Using the unnamed code with PBEsol, I looked for the biaxial strain in the (001) plane at which the mean nearest-neighbour distance of ThSn3 (Cu3Au type) came to 3.2795 Å, allowing a deviation of 0.0050 Å. Runs were possible at -3, -2, -1 and 0 % and at no other settings.

I started at 0 %, which gave 3.3144 Å. With the result too high, I used the fact that stretching a crystal usually moves its atoms apart to pick the side of the next step. −2 % gave 3.2481 Å.

From a linear estimate based on the last two runs, the target lay at about −1.1 %. I used −1 %, the nearest setting available, and got 3.2812 Å. That was within the tolerance of the target, so the search stopped there.